The volume per atom of Y2Sc2InN5 (R3m) is to be brought to 12.53 Å³, with a tolerance of 0.01 Å³, by varying the strain along [0001] under uniaxial stress. All values are obtained from PBEsol calculations in VASP. The settings at which a calculation may be performed are restricted to -2.25, -1.5, -0.75 and 0 %.

A starting value of 12.58 Å³ is obtained at -1.5 %.

The next setting is fixed by the observation that stretching a crystal usually gives it more volume. As the present value is too high, the run is made at -2.25 %. It gives 12.53 Å³.

The result agrees with the target within the tolerance, so the search is stopped after two runs.